Our question: which of 9 crystals of three elements has an effective hole mass of 0.93 mₑ, within 0.03 mₑ? We calculate the effective hole mass for one candidate at a time, with PBEsol+D3 in PySCF. The structures used here were not relaxed with the same method. They had been relaxed with PBEsol first.

We already know the band gap of every candidate from earlier calculations. Here they are.

| candidate | structure | band gap (eV) |
|---|---|---|
| CsK3I4 | Pm-3m | 3.58 |
| Al6AsP5 | P3m1 | 1.15 |
| Al3As2P | Cmc2_1 | 1.73 |
| B12SbP | R3m | 2.57 |
| ZnCd3Te4 | P-43m | 0.79 |
| ZnCd3Se4 | P-43m | 0.58 |
| Cs3KI4 | Pm-3m | 3.68 |
| ZnCd3S4 | P-43m | 1.15 |
| BaSeS3 | P2_1/m | 0.70 |

Among crystals of three elements, a larger band gap mostly goes with a larger effective hole mass. This guides our choice.

We begin with Al3As2P. Its calculated effective hole mass is 0.34 mₑ. To bring the value up, the next candidate has a larger band gap: Cs3KI4 (3.68 eV). The result is 1.02 mₑ. A linear estimate gives a band gap of about 3.42 eV. We choose CsK3I4, whose band gap of 3.58 eV is the closest remaining. The calculation gives 0.92 mₑ. So this is the crystal that matches the target of 0.93 mₑ. The search ends.